Adjusting the strain along [001] under uniaxial stress to reach a set volume per atom in Ni3RuGe4 (Pm)

Using PBEsol in VASP 6.6.1, we determined the strain along [001] under uniaxial stress required for the volume per atom of Ni3RuGe4 (Pm) to equal 13.562 Å³ within 0.009 Å³. Runs are available at 0, +1.2, +2.4 and +3.6 % and at no other settings.

An initial calculation at 0 % returned 13.503 Å³. The next setting, +2.4 %, was selected on physical grounds: the value so far was too low, and stretching a crystal usually gives it more volume. This run gave 13.617 Å³. A straight line through the last two points reaches the target at about +1.2 %. The nearest available setting is +1.2 %, which gave 13.559 Å³. The result is within the tolerance, and no further runs were needed. In total the search took three runs.